Here we search 10 sheets that contain germanium for an electron affinity of 3.977 eV, to within 0.080 eV. Each candidate is calculated in turn with LDA, using CP2K. For every candidate, earlier calculations provide the mean nearest-neighbour distance, listed below.

| candidate | form | mean nearest-neighbour distance (Å) |
|---|---|---|
| Ge6TeS5 | single layer | 2.401 |
| GeSn3Se8 | 2 layers | 2.620 |
| Ge8Te5Se3 | single layer | 2.605 |
| GeAsSe | 3 layers | 2.377 |
| GeSb2Te4 | single layer | 2.943 |
| GeC | 2 layers | 1.830 |
| GeO | single layer | 2.051 |
| GeSnPI | single layer | 2.599 |
| Ge2Bi2S5 | single layer | 2.679 |
| GeSn2S6 | single layer | 2.436 |

Earlier results for sheets that contain germanium show that those with a larger mean nearest-neighbour distance mostly have a larger electron affinity, which helps guide the choice. Candidate one is Ge2Bi2S5, and it gives 5.202 eV. Above target. Next is GeAsSe, chosen for its smaller mean nearest-neighbour distance (2.377 Å), and it gives 3.936 eV. That matches 3.977 eV closely enough, so this crystal is the one.